Using Quantum ESPRESSO 7.5 with PBEsol, I determine at which biaxial strain in the (001) plane the strain normal to the plane of Pt2Si (I4/mmm) is 3.60 %, to within 0.50 %. The protocol allows runs at -3, -1.5, +1.5 and +3 % and at no other settings.

I start at +3 %. The result is -6.00 %. So far the value is too low. It is known that a crystal that is stretched in a plane usually gets thinner across it. I therefore choose -1.5 % as the next setting and obtain 1.79 %. I estimate the target at about -2.5 % with a straight line through the previous two runs. Running at -3 %, the nearest setting, I obtain 3.83 %. This is within the tolerance, so I stop here.